Among 14 crystals of space group Pmn2_1 that contain silicon, I looked for one with a maximum zone-centre phonon frequency without LO shift of 400.9 cm⁻¹ within 4.0 cm⁻¹, calculating the maximum zone-centre phonon frequency without LO shift with PET-MAD-S 1.6 in UPET for one candidate at a time. From earlier calculations, I compiled the mean nearest-neighbour distance of all candidates, as listed below.

\begin{tabular}{lr}
\hline
candidate & mean nearest-neighbour distance (Å) \\
\hline
TiPdSi2 & 2.53 \\
Hf2SiC & 2.36 \\
Zr2SiAs & 2.72 \\
LaNbSi2 & 2.64 \\
ScNbSi2 & 2.52 \\
TiIrSi2 & 2.50 \\
Zr2SiPb & 2.74 \\
Sr2Ca2SiGe & 3.12 \\
MgAl2InSi2 & 2.66 \\
YNbSi2 & 2.58 \\
ZrHfSiGe & 2.62 \\
ZrIrSi2 & 2.55 \\
PdPtSi2 & 2.43 \\
HfIrSi2 & 2.55 \\
\hline
\end{tabular}

The choice of candidates was guided by earlier results for crystals of space group Pmn2_1 that contain silicon, in which a larger mean nearest-neighbour distance was mostly accompanied by a lower maximum zone-centre phonon frequency without LO shift.

The first candidate was Sr2Ca2SiGe, for which I obtained a maximum zone-centre phonon frequency without LO shift of 237.8 cm⁻¹.

The value falls short of the target. I therefore chose a candidate with a smaller mean nearest-neighbour distance, namely Zr2SiPb (2.74 Å), and obtained 343.8 cm⁻¹.

With the result too low, I selected ZrHfSiGe, which has a smaller mean nearest-neighbour distance of 2.62 Å. It yielded 336.3 cm⁻¹.

The result for ZrHfSiGe moved away from the target, contrary to the rule of thumb, so the mean nearest-neighbour distance is evidently not all that matters. I continued the search nonetheless. With the result too low, I selected TiIrSi2, which has a smaller mean nearest-neighbour distance of 2.50 Å. It yielded 399.0 cm⁻¹.

At 399.0 cm⁻¹, the 400.9 cm⁻¹ target is met by TiIrSi2. In all, the search required four runs.